## Screening of crystals that contain zinc for a specified band gap

Among 9 crystals that contain zinc, the crystal with a band gap of 0.416 eV, within 0.070 eV, was searched for by calculating candidates individually with revPBE in SIESTA.

Prior calculations have established the formation energy of all the candidates, and we summarise them as follows.

| candidate | structure | formation energy (eV/atom) |
|---|---|---|
| Mg4ZnO5 | I4/m | -2.38 |
| Hf2ZnPt | P4mm | -0.62 |
| YZn2InSi2N6 | P1 | -0.76 |
| Ti2ZnPt | P4mm | -0.58 |
| Mg2ZnCdSe4 | Pm | -0.97 |
| ZnGeN2 | P3m1 | 0.00 |
| ZnSiN2 | P3m1 | -0.46 |
| ZnSnN2 | P3m1 | 0.14 |
| Na2Zn | I4/mcm | 0.06 |

Earlier data for crystals that contain zinc suggest that the formation energy and the band gap vary in opposite directions: where the formation energy is higher, the band gap is mostly smaller. The choice of candidates followed this pattern. The initial candidate was ZnSnN2, whose band gap came out at 0.000 eV. Since the value was too low, ZnGeN2 was calculated next, its formation energy of 0.00 eV/atom being lower. The result was 0.000 eV. To raise the value, a candidate with a lower formation energy was selected. ZnSiN2, with -0.46 eV/atom, gave 0.615 eV. On the basis of the results obtained so far and the rule that guided the search, the sought crystal should have a formation energy between -0.46 eV/atom and 0.00 eV/atom. None of the untried candidates falls within this range. The closest value found was that of ZnSiN2, at 0.615 eV.